Which of 13 crystals of space group I-42d has a volume per atom of 24.77 Å³, within 0.50 Å³? We calculate the volume per atom one candidate at a time with r2SCAN+D3(BJ)-ATM in the unnamed code. For all candidates, the mean atomic mass is known in advance:

| candidate | mean atomic mass (u) |
|---|---|
| MgCdSe2 | 73.66 |
| MgGeN2 | 31.24 |
| MgGeAs2 | 61.69 |
| InCuTe2 | 108.39 |
| MgCdS2 | 50.21 |
| GaAgSe2 | 83.88 |
| GaCuSe2 | 72.80 |
| GaCuTe2 | 97.12 |
| GeO2 | 34.88 |
| AlCuTe2 | 86.43 |
| MgSiAs2 | 50.56 |
| Ga2SbP | 73.05 |
| MgSiP2 | 28.58 |

For crystals of space group I-42d, earlier results suggest that the volume per atom is mostly larger where the mean atomic mass is higher, and the search follows this trend.

1. The first result, for GeO2, is 15.71 Å³.
2. The value is too low, and GaAgSe2, having a higher mean atomic mass of 83.88 u, is therefore examined. It gives 24.55 Å³.

This crystal is the one we were looking for, and the search ends here after two runs.